We seek the biaxial strain in the (0001) plane that brings the density of ReSnSe2S2 (P3m1) to 6.989 g/cm³, within 0.010 g/cm³, using r2SCAN+D3(BJ) calculations in VASP 6.6.1. Restriction: the setting is limited to -3, -2, -1 and 0 %.

The first run is at 0 % and gives 6.784 g/cm³. The value is too low. Given that stretching a crystal usually lowers its density, the appropriate next setting is -1 %. The run with -1 % gives 6.891 g/cm³. The last two runs, joined by a straight line, put the target near -1.9 %. Run at -2 %, the closest available: 6.995 g/cm³. This is close enough to the target, and the search ends here after three runs.